At which biaxial strain in the (001) plane does the volume per atom of Ta3AgPtW3 (Pmmm) reach 16.291 Å³, within 0.020 Å³? We answer this with calculations using PBEsol in the unnamed plane-wave code. Runs are available at -2.25, -1.5, -0.75 and 0 % and at no other settings.

To begin, we try 0 %. The result is 16.332 Å³. Our current value is too high. Because stretching a crystal usually gives it more volume, the next run uses -0.75 %, and the result is 16.215 Å³. The search ends without a match. The settings -0.75 % and 0 % sit next to each other, and the target of 16.291 Å³ falls between their results, yet both miss the tolerance. Of the two, 0 % comes closest with 16.332 Å³. If we draw a straight line between the two results, it meets the target at roughly -0.26 %.